Calculations with PBEsol in Quantum ESPRESSO 7.5 were used to find the pressure at which the elastic constant C11 of TiAl (P4/mmm) is 214 GPa, within 2 GPa. Only 0, 2, 4, 6 and 8 GPa can be run, and nothing in between.

First run, at 0 GPa: 205 GPa.

Result of the first run is too low, and it was taken at the outermost setting. The search therefore continues on the only side left, with 2 GPa, giving 215 GPa.

This meets the target within the tolerance. Total: two runs.